Among 9 crystals that contain cadmium, I searched for one whose mean nearest-neighbour distance is 2.341 Å to within 0.020 Å. Each candidate was calculated separately with CHGNet 0.3.0 in the chgnet package.

The candidates and their known mean atomic mass are as follows.

```
candidate,structure,mean atomic mass (u)
CdPd,WC type,109
Zn3CdTe4,P3m1,102
Zn2Cd3Hg2Te7,R3m,126
MgCdCu4Si2Se8,Pm,67
CdS,wurtzite,72
SrCdO2,P4/mmm,58
CdHgTeS,R3m,118
KCdI3,cubic perovskite,106
Ca3Hf3Cd2C2,P-4m2,90
```

I guide the choice by a trend seen in earlier results for crystals that contain cadmium: those with a higher mean atomic mass mostly have a larger mean nearest-neighbour distance.

Starting candidate: Zn3CdTe4, result 2.700 Å.

The result is above the target. Next came MgCdCu4Si2Se8, with a lower mean atomic mass of 67 u, which gave 2.390 Å.

The two latest results, joined by a straight line, point to a mean atomic mass of roughly 61 u. I chose SrCdO2, whose mean atomic mass of 58 u is closest, and got 2.331 Å.

This is the crystal the search was meant to find, and no further candidates need checking.